ScTi3C4 (Cmmm): adjusting biaxial strain in the (010) plane to reach a set volume per atom

To find the biaxial strain in the (010) plane at which the volume per atom of ScTi3C4 (Cmmm) comes to 10.26 Å³ within 0.05 Å³, we ran PBE calculations in SIESTA 5.4.2. Calculations could be set up at -3, -1.5, 0, +1.5 and +3 % and at no other settings.

We started at 0 %, which gave 10.77 Å³.

Because stretching a crystal usually gives it more volume and the last result was too high, the next setting followed directly: -3 %. Its run gave 10.29 Å³.

This was within the tolerance, so the search ended after two runs.